The question is at which uniaxial strain along y the volume per atom of WC (P-6m2) reaches 10.22 Å³, within 0.02 Å³. I answered it with calculations using r2SCAN in the unnamed plane-wave code. The available runs are at -3.01, -2.01, -0.49 and 0 %, and computing at any other setting was not possible.

Starting at 0 %, the result is 10.42 Å³.

So far the result is too high, and stretching a crystal usually gives it more volume. That points to -0.49 %, and running it gave 10.36 Å³.

The last two results, joined by a straight line, hit the target at roughly -1.63 %. So next is -2.01 %, giving 10.21 Å³.

That matches 10.22 Å³ within tolerance, so the search is done.